**A search over strain along [010] under uniaxial stress for a given uniaxial stress in AlGa3O6 (Cm)**

We want to find the strain along [010] under uniaxial stress at which AlGa3O6 (Cm) has a uniaxial stress of 5.2 GPa, within 0.6 GPa. The runs are done with PBEsol, using VASP 6.6.1. The calculations are limited to a fixed set of settings, namely -2, -1, +1 and +2 %, and no values in between are available.

At -2 %, the starting point, the result is -5.9 GPa.

The value so far is too low. Since more stretching needs more tensile stress, the next setting should lie on the side this indicates, and so we take -1 %, which gives -2.9 GPa.

A linear estimate from the last two runs puts the target at roughly +1.7 %. The nearest setting is +2 %, which gives 5.3 GPa.

This is within the tolerance, and the search is complete after three runs.